The question is at what pressure the volume per atom of Fe2CoNi (Heusler) equals 10.965 Å³, give or take 0.030 Å³. Each run is a PBEsol calculation in GPAW. Keep in mind that runs are restricted to 0, 3, 6 and 12 GPa.

Run one is at 0 GPa and yields 11.113 Å³.

So far the result is too high. We know that pressure lowers the volume per atom. That points to 6 GPa, which gives 10.814 Å³.

Going by a straight line through the last two results, the target should be near 3.0 GPa. At 3 GPa, the nearest setting, we get 10.958 Å³.

Good enough. The search is finished.